Searching crystals that contain hafnium for a wanted formation energy

We look for a crystal with a formation energy of -0.7523 eV/atom, within 0.0400 eV/atom. There are 12 crystals that contain hafnium to choose from. Each candidate is calculated on its own, with PET-OMat-S in UPET. We already know the mean nearest-neighbour distance of every candidate from earlier calculations:

```
candidate             mean nearest-neighbour distance (Å)
Hf2SiPb (Pmn2_1)                                     2.71
HfTa3C4 (P4/mmm)                                     2.24
HfTa2Nb2N5 (Amm2)                                    2.19
YHf2Ta (Pmm2)                                        3.05
ZrHfN2 (R3m)                                         2.12
Ca2Mg2ScHfGe4 (Amm2)                                 2.74
Hf2W3N5 (P-6m2)                                      2.20
HfSi2N4 (Pm)                                         1.79
ZrHf2Cr2N5 (I4/mmm)                                  2.09
Hf3Ta3Al6C10 (P-3m1)                                 2.11
HfTa3Si2 (Fmm2)                                      2.63
Hf6Ga2W (P-62m)                                      2.83
```

We use a trend from earlier results. In crystals that contain hafnium, a larger mean nearest-neighbour distance usually comes with a higher formation energy.

The first candidate is HfTa3Si2. The calculation gives -0.5881 eV/atom.

Too high. We move to a smaller mean nearest-neighbour distance and choose HfTa3C4, whose mean nearest-neighbour distance is 2.24 Å. The result is -0.7457 eV/atom.

This matches the target of -0.7523 eV/atom. The search ends here.